Which of the point defects in crystals that contain germanium has the wanted maximum gap near the Fermi level?

The task is to find, among 12 point defects in crystals that contain germanium, a crystal whose maximum gap near the Fermi level is 2.2 eV. A deviation of 0.1 eV is allowed. The calculations use PBE in VASP 6.6.1, one crystal after another. Each candidate's distance to the site's neighbours is known from earlier calculations and is shown in the table.

```
candidate   crystal structure                                                                defect  mean distance to neighbours (Å)
Si7Ge                   P-4m2      B-doped, −3% biaxial strain in the (001) plane, cell of 32 atoms                           2.0710
Si2GeO6                    C2                                                               16.7% N                           1.7773
Mg2SiGeO6                  R3                                            Fe-doped, cell of 40 atoms                           1.9093
Si5Ge                    C2/m                                            Sn-doped, cell of 24 atoms                           2.5480
Ge2SiN4                 I-42d                                             B-doped, cell of 28 atoms                           1.6008
Si2GeSn3N8                 Pm                                            Nb-doped, cell of 28 atoms                           1.9883
GeTe                      R3m  Sb-doped, +1.6% biaxial strain in the (0001) plane, cell of 32 atoms                           2.9757
GeO2                       C2                                            Sb-doped, cell of 24 atoms                           1.9971
Zr2Pt2SiGe                R3m                                            Au-doped, cell of 24 atoms                           2.7168
SiGe5N8                    Pm                                                               12.5% O                           1.9143
SiGe3O8                  Cmmm                                             N-doped, cell of 24 atoms                           1.8990
MgZnGe2O6                  R3                                            Ag-doped, cell of 40 atoms                           2.2645
```

To choose, we look at earlier results for point defects in crystals that contain germanium. There, a smaller maximum gap near the Fermi level mostly goes with a larger distance to the site's neighbours. Start with Sn-doped Si5Ge. Its maximum gap near the Fermi level is 0.5 eV. The result lies below the target. So we turn to B-doped Ge2SiN4, which has a smaller distance to the site's neighbours of 1.6008 Å. Its value is 2.2 eV. This crystal is the one we were looking for.